The 13 crystals of the Cu3Au type that contain ruthenium are searched for a Debye temperature of 491.41 K, within 6.00 K, by calculating one candidate at a time with PET-OMat-S in UPET. The volume per atom of each candidate is known from earlier calculations:

| candidate | volume per atom (Å³) |
|---|---|
| TaRu3 | 14.790 |
| Co3Ru | 11.524 |
| CuRu3 | 13.489 |
| NiRu3 | 13.127 |
| Pd3Ru | 14.872 |
| PdRu3 | 14.075 |
| AgRu3 | 14.628 |
| Ni3Ru | 11.656 |
| Fe3Ru | 11.374 |
| Pt3Ru | 15.159 |
| NbRu3 | 14.836 |
| Ru3W | 14.364 |
| Ru3Mo | 14.273 |

Earlier results for crystals of the Cu3Au type that contain ruthenium show that a larger volume per atom mostly goes with a lower Debye temperature. This guides the choice among the candidates.

First candidate: AgRu3, giving 396.59 K.

Too low. Next is NiRu3, whose volume per atom is smaller at 13.127 Å³, giving 494.50 K.

With the result inside the tolerance of the target, this crystal is the one sought. The search took two runs.